A target density among crystals that contain bismuth

Using VASP and PBEsol, the density of 9 crystals that contain bismuth is calculated one candidate at a time until a value of 6.41 g/cm³ within 0.20 g/cm³ is found.

The mean atomic mass is already known for each candidate and is listed below.

| candidate | structure | mean atomic mass (u) |
|---|---|---|
| SrReBiSb | I4/mmm | 151.14 |
| NaBiTe2 | P4/mmm | 121.79 |
| Sr2TiBiO6 | Fm-3m | 52.81 |
| PbBi | WC type | 208.09 |
| Au3Bi | Fm-3m | 199.97 |
| Ba4BiSb | I4mm | 146.68 |
| Bi2Se2S | Pnma | 121.59 |
| InCuSnBi | P3m1 | 126.51 |
| FeRuBi2O6 | P4/mmm | 67.09 |

Earlier results for crystals that contain bismuth show that those with a higher mean atomic mass mostly have a higher density. For crystals that contain bismuth, this is used to guide the choice.

The first candidate is SrReBiSb, with a calculated density of 9.69 g/cm³.

With the result too high, Bi2Se2S is calculated next, as its mean atomic mass of 121.59 u is lower. The value obtained is 7.56 g/cm³.

As the last value lies above the target, FeRuBi2O6, with a lower mean atomic mass of 67.09 u, follows. It yields 9.41 g/cm³.

The value obtained for FeRuBi2O6 moved in the wrong direction, so the mean atomic mass alone does not decide the outcome. Further candidates are calculated. A lower mean atomic mass is sought because the last value is too high. The candidate Sr2TiBiO6 (52.81 u) is taken and gives 6.33 g/cm³.

This crystal is therefore the one sought, and the search ends after four runs.